The aim was to find which of 11 crystals with the rock-salt structure had a band gap of 3.261 eV, within 0.300 eV. The band gap was calculated with HSE06 in PySCF, one candidate at a time. Before these calculations, all structures had been relaxed using PBE.

The table below gave the known mean atomic mass of each candidate.

```
candidate	mean atomic mass (u)
RbI	106
CdS	72
SrSe	83
RbCl	60
SnTe	123
LiCl	21
RbF	52
LiI	67
RbBr	83
LiF	13
CaSe	60
```

The choice of candidates followed earlier results for crystals with the rock-salt structure, in which a higher mean atomic mass mostly came with a smaller band gap.

First, LiI was calculated, giving 5.135 eV. A result that high called for a higher mean atomic mass. The next candidate, SrSe, with a mean atomic mass of 83 u, gave 3.498 eV. The result matched the target of 3.261 eV within the tolerance, so this crystal was the one sought.